At what shear strain between [100] and [001] does the mean nearest-neighbour distance of GaIn2Sb2P (Imm2) reach 2.584 Å, to within 0.001 Å? We answer this with PBE calculations in Quantum ESPRESSO. Since calculations could be done at 0, +1.8, +3.6 and +5.4 % only, the question must be answered among these values.

The search opens with a run at +3.6 %, which gives 2.589 Å. Too high so far. Since one run alone does not show which way to go, a second one follows at +5.4 %, yielding 2.584 Å. This lies within the tolerance, so 2.584 Å counts as reached after two runs in total.